We search among 13 sheets that contain zirconium for one with an energy above the bulk of 0.35 J/m² within 0.01 J/m², computing one candidate after the other with SevenNet-l3i5+D3(BJ) in SevenNet. For each candidate, the table gives the layer spacing known from earlier calculations.

| candidate | form | layer spacing (Å) |
|---|---|---|
| ZrSn3S8 | 2 layers | 5.695 |
| ZrHfSe2S2 | 2 layers | 5.978 |
| Zr2Hf3S10 | 2 layers | 5.794 |
| ZrHfN2Cl2 | 2 layers | 9.192 |
| ZrHf3S8 | 2 layers | 5.796 |
| ZrHfSeS5 | 2 layers | 9.041 |
| ZrS2 | 3 layers | 5.766 |
| ZrNCl | 2 layers | 9.213 |
| ZrHf2Se6 | 3 layers | 6.141 |
| ZrHf3N4Cl4 | 2 layers | 9.186 |
| ZrHfSe3S | 2 layers | 6.080 |
| Zr2BrN2Cl | 3 layers | 9.456 |
| ZrHf2S6 | 2 layers | 5.796 |

Earlier results for sheets that contain zirconium show that those with a larger layer spacing mostly have a lower energy above the bulk. We use this to guide the choice.

The first candidate is ZrHfN2Cl2, and its energy above the bulk comes out as 0.32 J/m². We need a smaller layer spacing and take ZrHfSeS5, with 9.041 Å. It returns 0.35 J/m². With this the target 0.35 J/m² is reached, and this crystal is our answer. The search uses two runs.